Among 14 crystals of space group P3m1, we look for one with a minimum optical phonon frequency of 45.96 cm⁻¹ within 2.00 cm⁻¹, calculating candidates one at a time with PBE+D3(BJ) in GPAW 26.7.0.

Previously calculated bulk moduli of the candidates are given in the table below.

| candidate | bulk modulus (GPa) |
|---|---|
| Zn2PBr | 37.43 |
| HfPI | 33.32 |
| HfAsI | 32.25 |
| ZrPCl | 33.49 |
| Hf2SeS3 | 38.96 |
| GaIn3Te2Se2 | 25.45 |
| Al2SeS | 32.49 |
| TiSnSe4 | 34.71 |
| GaIn3TeSe3 | 27.20 |
| Be2PI | 42.16 |
| Be2AsI | 38.64 |
| Be2SbI | 29.24 |
| GaInS2 | 32.53 |
| Ga4Te3Se | 28.17 |

The choice uses the trend found earlier for crystals of space group P3m1: a higher bulk modulus mostly comes with a higher minimum optical phonon frequency.

1. We start with GaIn3TeSe3, whose minimum optical phonon frequency comes out as 17.89 cm⁻¹.
2. The value falls short of the target, so HfAsI, with a higher bulk modulus of 32.25 GPa, comes next and gives 77.47 cm⁻¹.
3. The straight line through the last two results reaches the target near a bulk modulus of 29.58 GPa. The nearest candidate left is Be2SbI (29.24 GPa), with 45.10 cm⁻¹.

This result is within tolerance of the target, so this is the crystal sought.